**Screening sheets that contain gallium by interlayer binding energy**

Among 8 sheets that contain gallium, we look for an interlayer binding energy of 0.280 J/m², within 0.005 J/m². Calculations with MACE-MPA-0+D3(BJ) in MACE 0.3.16 test the candidates one after another.

Each candidate has a known layer spacing. These values come from earlier calculations and are listed below.

| candidate | form | layer spacing (Å) |
|---|---|---|
| GaTe | turned 180°, Te over a hollow | 7.916 |
| Ga2TeSe | parallel, Te over Se | 8.900 |
| GaInSe2 | parallel, Se over Ga | 8.338 |
| Ga2SeS | parallel, S over Ga | 7.974 |
| GaSe | turned 180°, Se over Ga | 8.135 |
| GaInS2 | parallel, S over S | 8.485 |
| GaInTeSe | turned 180°, Se over In | 8.526 |
| GaInSeS | parallel, Se over S | 8.625 |

We can use a trend here. Earlier results for sheets that contain gallium show that the interlayer binding energy is mostly lower where the layer spacing is larger. This points to the next candidate.

We start with Ga2TeSe. The result is 0.200 J/m².

Below target, so the search turns to a smaller layer spacing. GaInS2 has 8.485 Å and gives 0.207 J/m².

The value is below the target. Next is GaSe, with a smaller layer spacing of 8.135 Å. It gives 0.317 J/m².

A straight line through the last two results puts the target at a layer spacing of about 8.253 Å. Of those left, GaInSe2 comes nearest, at 8.338 Å. It gives 0.283 J/m².

The result matches 0.280 J/m² within the tolerance. The search among the crystals stops here.